Task: find the biaxial strain in the (001) plane at which Sr2TiSnO6 (I4/m) has a density of 5.77 g/cm³, give or take 0.01 g/cm³. Each run uses PBEsol in VASP. Runs are only possible at -0.5, 0, +0.5 and +1 %.

The first run is at 0 %. It gives 5.81 g/cm³. The result so far is too high. Physics gives a guide here: stretching a crystal usually lowers its density. Following it, we choose +1 % and obtain 5.73 g/cm³. A straight line through the last two runs reaches the target at about +0.50 %. The nearest setting available is +0.5 %. It gives 5.77 g/cm³. That is close enough to 5.77 g/cm³. The search stops after three runs.